Among 11 crystals of three elements, we look for one with an effective electron mass of 0.27 mₑ within 0.01 mₑ, calculating the effective electron mass with r2SCAN in the unnamed plane-wave code for one candidate at a time.

Earlier calculations give the minimum direct gap of each candidate, as the following table lists.

| candidate | minimum direct gap (eV) |
|---|---|
| Sc3InN4 (R-3m) | 2.03 |
| LaAlO3 (R-3c) | 4.44 |
| K2Na3Cl5 (I4/mmm) | 5.64 |
| Zn2CdTe3 (P6_3mc) | 1.37 |
| CsMgBr3 (P6_3/mmc) | 4.94 |
| In5BP6 (Cm) | 0.91 |
| CaHfN2 (I4_1/amd) | 0.50 |
| KInS2 (I4/mcm) | 2.75 |
| Y2CdS4 (spinel) | 1.58 |
| CaZn3O4 (R3m) | 1.48 |
| Al4SbAs3 (Cm) | 1.54 |

For crystals of three elements, earlier results link a larger minimum direct gap to a mostly larger effective electron mass, and the search relies on this link.

For the first candidate, CaHfN2, the calculation yields 0.18 mₑ.

Since the result is too low, the next candidate has a larger minimum direct gap. We choose CaZn3O4 (1.48 eV) and obtain 0.25 mₑ.

A linear estimate from the last two results places the target near a minimum direct gap of 1.76 eV. The nearest remaining candidate is Y2CdS4 (1.58 eV), which yields 0.26 mₑ.

The result matches the target within the tolerance, which identifies this crystal as the one sought.